### Searching over the shear strain between [001] and [110] for a wanted band gap in Mg3CdTe4 (P-43m)

We look for the shear strain between [001] and [110] that brings the band gap of Mg3CdTe4 (P-43m) to 2.28 eV (tolerance 0.01 eV), calculating with r2SCAN in VASP 6.6.1. Relaxation of the structures was done separately, with PBE. Calculations can be done at 0, +1.12, +2.25 and +3.38 % and at no other setting.

Run one is at 0 % and yields 2.32 eV. We started at the end of the range, and the result came out too high. That leaves settings on one side only. Next is +2.25 %, which gives 2.24 eV. The linear estimate from the last two runs is about +1.1 %. The closest available setting is +1.12 %, and it gives 2.28 eV. That is within the tolerance, so the search stops here.